The task is to find the strain along [100] under uniaxial stress that gives Al2CuAg (P4mm) a transverse strain of -1.04 %, to within 0.10 %. The transverse strain is calculated with EAM in LAMMPS. Only the settings -3, -1.5, +1.5 and +3 % can be computed.

A first calculation at -1.5 % gives 0.57 %. The value so far is too high. It is known that a crystal that is stretched in one direction usually shrinks across it. The next setting is therefore +1.5 %, on the side this points to. It gives -0.56 %. By a linear estimate, the target lies at about +2.8 %. The closest setting we can use is +3 %, which gives -1.11 %. The result falls within the tolerance around the target. The search is complete after three runs.